Aim: to find which of 13 crystals that contain arsenic has a bulk modulus of 80 GPa, within 2 GPa. The bulk modulus is calculated with SevenNet-l3i5 in SevenNet 0.13.0, one candidate at a time.

Earlier calculations give the following values of volume per atom for the candidates.

| candidate | volume per atom (Å³) |
|---|---|
| In6Sb3As2P (P31m) | 32.5 |
| Al2Ga2InAs5 (Cm) | 24.9 |
| Ga4SbAsP2 (I-4) | 23.5 |
| Be2Si2As3P (Pm) | 18.8 |
| In8As3P5 (Pm) | 27.6 |
| Ta2As3 (C2/m) | 19.1 |
| Al8As7P (P3m1) | 23.1 |
| Li6NbAsO8 (P2) | 9.3 |
| In6As4PN (Pmm2) | 26.3 |
| AlGa4SbAsP3 (Cm) | 22.9 |
| In6Sb3AsP2 (Pmm2) | 31.9 |
| Al3InSb2As2 (Pmm2) | 28.5 |
| Al3InSb2AsP (Cm) | 27.5 |

The choice is guided by earlier results for crystals that contain arsenic: in most of them, a larger volume per atom is accompanied by a lower bulk modulus.

1. First to be calculated is Al8As7P, with 68 GPa.
2. This is too low, so a crystal with a smaller volume per atom is taken next: Be2Si2As3P, with 18.8 Å³. It gives 79 GPa.

That identifies the crystal in question, and the search stops here.